### Searching crystals that contain germanium for a wanted maximum zone-centre phonon frequency without LO shift

Using UPET with PET-MAD-S 1.6, I went through 10 crystals that contain germanium one at a time to find one with a maximum zone-centre phonon frequency without LO shift of 239.66 cm⁻¹, within 20.00 cm⁻¹. Here is the bulk modulus for each candidate, taken from earlier calculations.

```json
[
  {"candidate": "Hf2GeSnC2 (Imm2)", "bulk modulus (GPa)": 120},
  {"candidate": "Ge4SeS7 (R3m)", "bulk modulus (GPa)": 58},
  {"candidate": "MgZr4GeC2 (P-6m2)", "bulk modulus (GPa)": 96},
  {"candidate": "Al4GeSb2Se (I-42m)", "bulk modulus (GPa)": 55},
  {"candidate": "Ge4Sn (I-4m2)", "bulk modulus (GPa)": 55},
  {"candidate": "W2SiGe (P-6m2)", "bulk modulus (GPa)": 218},
  {"candidate": "Ge3Sn5Pb2 (Cm)", "bulk modulus (GPa)": 44},
  {"candidate": "SiGe (zinc blende)", "bulk modulus (GPa)": 78},
  {"candidate": "MoSiGe (I4mm)", "bulk modulus (GPa)": 176},
  {"candidate": "ZrGeO4 (I4_1/a)", "bulk modulus (GPa)": 220}
]
```

Among crystals that contain germanium, a higher bulk modulus has mostly gone with a higher maximum zone-centre phonon frequency without LO shift in earlier results, so the search uses that as a guide. The first run is for Ge4SeS7: 357.19 cm⁻¹. Too high. Going to a lower bulk modulus, I picked Al4GeSb2Se (55 GPa), which gives 368.87 cm⁻¹. Against the rule of thumb, Al4GeSb2Se moved away from the target. Bulk modulus is a guide, not the whole story. Because the last result is too high, the search moves to a crystal with a lower bulk modulus, namely Ge3Sn5Pb2 (44 GPa). The result is 238.21 cm⁻¹. That is the one. Finished after three runs.